The in-plane stress of AlBiO3 (R3m) should come to 6.1 GPa, within 0.7 GPa. I search over the biaxial strain in the (0001) plane, with MACE-MPA-0 in MACE. I can only run the calculation at -2.4, -1.2, +1.2 and +2.4 %.

The first run, at −2.4 %, gives −9.5 GPa. Current result: too low. Because more stretching needs more tensile stress, the next setting is +1.2 %. It gives 3.9 GPa.

Right direction, but not far enough. I go on to +2.4 %. It gives 7.5 GPa. Neither +1.2 % nor +2.4 % is within the tolerance, although the target falls between their results. Closest: +2.4 %, giving 7.5 GPa. Linear interpolation puts 6.1 GPa at about +1.9 %.